For CoRuSi4 (R-3m), we search for the pressure that gives a lattice parameter a of 3.725 Å, within 0.002 Å. Each run uses PBEsol in VASP 6.6.1. We can run the calculations only at 0, 1.5, 3 and 6 GPa.

At 0 GPa, the first calculation yields 3.739 Å. The current value is too high. Physics tells us that pressure usually shortens the lattice parameters. On that basis we pick 3 GPa next and get 3.719 Å. From the last two runs, a linear estimate gives about 2.1 GPa. The nearest setting we can use is 1.5 GPa, and it gives 3.729 Å. Between 1.5 GPa and 3 GPa there is no further setting to try, and neither result falls within the tolerance of the target. The best we have is 1.5 GPa, which gives 3.729 Å. Interpolating linearly, 3.725 Å would lie at about 2.1 GPa.